Calculations with PBEsol, run in the unnamed code, are used here to find which of 11 crystals that contain molybdenum has a maximum zone-centre phonon frequency without LO shift of 866 cm⁻¹, within a tolerance of 20 cm⁻¹, testing one candidate at a time.

Here is the volume per atom for each candidate, as found in earlier calculations.

| candidate | volume per atom (Å³) |
|---|---|
| HfMoCN (P3m1) | 10.951 |
| NbVMo2 (P4/mmm) | 15.194 |
| Cu2Mo (P6/mmm) | 12.592 |
| WMoSiGe (Pmm2) | 15.098 |
| MoB2 (P6/mmm) | 8.624 |
| LaMo2B2 (I4/mmm) | 15.149 |
| NiMo3 (Cu3Au type) | 14.029 |
| Ti2VMoN2 (Imm2) | 11.681 |
| Mo2SiC (P-6m2) | 12.280 |
| TiMoN2 (P-3m1) | 9.596 |
| VMo (CsCl type) | 13.996 |

The choice of candidates is guided by what earlier results show for crystals that contain molybdenum: a larger volume per atom usually comes with a lower maximum zone-centre phonon frequency without LO shift.

The first candidate is NiMo3, whose maximum zone-centre phonon frequency without LO shift comes out at 268 cm⁻¹.

Since the value falls short, the search moves to MoB2, whose volume per atom of 8.624 Å³ is smaller. It gives 866 cm⁻¹.

This result is within the tolerance, and so this crystal is the answer to the search.